Calculations with HISS in the unnamed plane-wave code search 11 crystals that contain indium for an effective hole mass of 0.219 mₑ, within 0.020 mₑ. One candidate is calculated at a time.

The band gap of every candidate is known from earlier calculations. It is listed in the following table.

```
candidate,structure,band gap (eV)
Al2GaIn2As5,R3m,1.42
Zn3In3As2PTe3,Cm,1.47
Zn3In3AsP2Te3,Cm,1.59
Al2GaInB2Sb6,C2,0.63
In6SbAs4P,P3m1,0.36
ZnInCuSe3,Cm,1.48
Sc2Al2InN5,C2/m,3.67
Al2GaIn2N5,R3m,2.74
GaInAg2TeSe3,P1,1.60
Al2GaIn2P5,R3m,2.22
Al2GaIn2Sb5,R3m,0.92
```

For crystals that contain indium, earlier results link a larger band gap with a larger effective hole mass in most cases. The choice of the next candidate followed this rule. The first calculation, for Al2GaIn2P5, gives 0.299 mₑ. This is too high. A crystal with a smaller band gap is next. This is GaInAg2TeSe3, with a band gap of 1.60 eV. It gives 0.311 mₑ. The result for GaInAg2TeSe3 moved away from the target. This goes against the rule of thumb. The band gap is not all that counts. The search continues. A candidate with a smaller band gap should bring the value down. The next one is Al2GaIn2As5, whose band gap is 1.42 eV, and it gives 0.196 mₑ. The result is too low. The next crystal, Zn3In3AsP2Te3, has a larger band gap of 1.59 eV. It yields 0.205 mₑ. This crystal is therefore the one sought.